We want to find the biaxial strain in the (100) plane at which ScNbPb2O6 (Amm2) has a density of 7.75 g/cm³, within 0.02 g/cm³. The runs are done with PET-OMAD-S, using UPET. The calculations are limited to a fixed set of settings, namely -2, -1, 0, +1 and +2 %, and no values in between are available.

Starting at 0 %, we find 7.85 g/cm³. The value so far is too high. Since stretching a crystal usually lowers its density, the next setting should lie on the side this indicates, and so we take +1 %, which gives 7.75 g/cm³. That meets the tolerance, and we can stop after two runs.